### Screening crystals of four elements for a target minimum direct gap

For 10 crystals of four elements, the aim is to find one with a minimum direct gap of 6.264 eV (tolerance 0.100 eV). The minimum direct gap was obtained one candidate at a time, using PBEsol in GPAW.

For each candidate, mean nearest-neighbour distance is already known from earlier calculations and is listed here:

| candidate | mean nearest-neighbour distance (Å) |
|---|---|
| MgCd2Te2S (I-4m2) | 2.666 |
| KNaBeF4 (P6_3) | 1.812 |
| Cs2SnPbI6 (P4/mmm) | 3.333 |
| ZrHf2TiO8 (I-4) | 1.974 |
| RbYSO (Pmm2) | 2.430 |
| Ba3ZrTi2O9 (P-3m1) | 2.161 |
| LaYSc2O6 (I-42m) | 2.115 |
| SrBiClO2 (Cmcm) | 2.455 |
| KLaHf2O6 (I-42m) | 2.182 |
| LiGa2AgS4 (I-42m) | 2.345 |

Earlier results for crystals of four elements indicate that those with a larger mean nearest-neighbour distance mostly have a smaller minimum direct gap, and the choice was guided by this.

For KLaHf2O6, taken as the first candidate, 4.077 eV is obtained.

Too low a value is obtained, so the search moves to a smaller mean nearest-neighbour distance. KNaBeF4, at 1.812 Å, gives 6.324 eV.

This crystal is thus the one that was sought, found after two runs.